At which thickness of a film with (11-20) faces does the mean nearest-neighbour distance of CdO (wurtzite) reach 2.127 Å, within 0.003 Å? We answer this with SevenNet-l3i5 calculations in SevenNet. The search is limited to 3.6, 5.4, 7.2 and 9.1 Å. Runs at other settings are not possible.

Starting at 5.4 Å yields 2.153 Å. That is too high. We need a second point to see the trend and choose 3.6 Å. The result is 2.127 Å. The result meets the tolerance. We stop here.